The question here is at which strain along [110] under uniaxial stress the transverse strain of NaLaHfSnO6 (I-4) reaches 0.335 %, within 0.030 %. Calculations with r2SCAN in VASP answer it. Keep in mind that we can only run the calculations at -1.6, -0.8, +0.8 and +1.6 %, so the answer has to be one of those settings.

Starting at +1.6 %, the value is −0.335 %. The current result is too low, and a crystal that is stretched in one direction usually shrinks across it. Putting those two together, the next setting to try was −0.8 %. It gave 0.175 %. From the last two runs, a linear estimate gives about −1.55 %. Taking the nearest available setting, −1.6 %, the result is 0.351 %. This is close enough to the target of 0.335 %, and the search ends after three runs.